We ask which of 10 crystals of space group P-3m1 has a transverse speed of sound of 1.410 km/s, within 0.100 km/s, and calculate the transverse speed of sound one candidate at a time with PET-OMAD-S in UPET 0.3.1.

From earlier calculations, the volume per atom of each candidate is known:

```
candidate   volume per atom (Å³)
Y3ZnTl2                     24.7
Ba2SrHg3                    32.9
Ti2Nb4C3                    13.5
SrGa2H2                     15.0
Ti3Mo3P4C2                  13.0
Sc3Au2Pt                    18.3
SrMg2Si2                    25.5
Sc5InN6                     11.4
HfW2N3                      10.4
Sc3RhRu2                    15.9
```

The search draws on earlier results for crystals of space group P-3m1, in which the transverse speed of sound is mostly lower where the volume per atom is larger.

Ti2Nb4C3 comes first and gives 3.068 km/s.

Since the value lies above the target, we choose a larger volume per atom and calculate Y3ZnTl2 (24.7 Å³), which gives 1.675 km/s.

A linear estimate from the last two results suggests a volume per atom of about 26.8 Å³. Among those left, SrMg2Si2 is closest with 25.5 Å³. Its result is 2.237 km/s.

The result for SrMg2Si2 moves away from the target, against the rule of thumb, so the volume per atom is not all that counts. The search goes on. Since the value lies above the target, we choose a larger volume per atom and calculate Ba2SrHg3 (32.9 Å³), which gives 1.354 km/s.

It is the crystal the search is after, so no further candidate is checked.